**Reaching a target band gap in Pb2TeSe (P4mm) by adjusting the strain along [001] under uniaxial stress**

The question here is at which strain along [001] under uniaxial stress the band gap of Pb2TeSe (P4mm) reaches 0.875 eV, within 0.010 eV. We answer it with GLLB-SC calculations in GPAW. The atomic positions and cell shapes were relaxed in advance, using r2SCAN. The available settings are limited to -1, -0.5, 0, +0.5 and +1 %.

At 0 %, the first calculation yields 0.998 eV. That is too high, and a single run doesn't tell us which way to go, so a second run is made at -1 %. It gives 0.875 eV. That is within the tolerance, so the search ends here.